We look for an ionisation energy of 6.068 eV, within 0.100 eV, among 10 films that contain potassium. Each candidate gets its own PBEsol calculation in VASP. Below are the candidates with their band gap, taken from earlier calculations.

```
candidate        crystal structure                    film  band gap (eV)
RbK2In3Te6(101)                  –   8 Å, K at the surface           1.36
KLaC2O6(010)                    Cm                   5.2 Å           4.19
CsKCl2(110)                      –  9 Å, Cs at the surface           3.99
CsKS(110)             half-Heusler                  10.9 Å           1.80
RbK2Cl3(110)                I4/mmm                   9.5 Å           4.90
KInS2(11-20)                  R-3m                   7.8 Å           2.44
Cs2RbKS6(010)                   Cm                  15.3 Å           1.39
KTlO(010)                     C2/m                   5.4 Å           0.78
KTlCl2(10-10)                P-3m1                  11.2 Å           3.60
KZnP(11-20)               P6_3/mmc                   8.1 Å           1.43
```

Earlier work on films that contain potassium links band gap to ionisation energy. A larger band gap mostly comes with a higher ionisation energy. The choice of candidates follows this.

First comes RbK2In3Te6(101). The calculated ionisation energy is 4.774 eV.

Below target. We move to a larger band gap and calculate KTlCl2(10-10), at 3.60 eV. This gives 6.067 eV.

This crystal meets the target. No further candidates are needed.